The biaxial strain in the (100) plane required for a target in-plane stress of In8TeSe6S (Cm)

The in-plane stress of In8TeSe6S (Cm) should reach -1.08 GPa, within 0.10 GPa. The biaxial strain in the (100) plane needed for this is found from PET-MAD-S 1.6+D3(BJ) calculations in UPET 0.3.1. Calculations are available only at the following settings: -1.6, -0.8, +0.8 and +1.6 %.

Starting at -0.8 %, the value comes out as -0.67 GPa.
It is known that more stretching needs more tensile stress. As the value is too high, the search moves to -1.6 % and obtains -1.40 GPa.
No available setting meets the target of -1.08 GPa. The results for the neighbouring settings -1.6 % and -0.8 % bracket it, but neither lies within the tolerance. The closest is -1.6 %, with -1.40 GPa. A straight line between the two results reaches the target at about -1.25 %.